## Dependence of the density of states near the Fermi level of MnNiSb (half-Heusler) on thickness of a film with (110) faces

A search was made for the thickness of a film with (110) faces that brought the density of states near the Fermi level of MnNiSb (half-Heusler) to 0.35 states/eV per atom, within 0.01 states/eV per atom, using calculations with PBEsol in VASP. No settings other than 4.1, 6.2, 8.2 and 10.3 Å could be used for the runs.

Starting at 8.2 Å, the calculation gave a value of 0.37 states/eV per atom. The value was above the target. To establish the direction of change, a second run was made at 10.3 Å, and it gave 0.34 states/eV per atom. As this was within the tolerance, the search stopped at that point.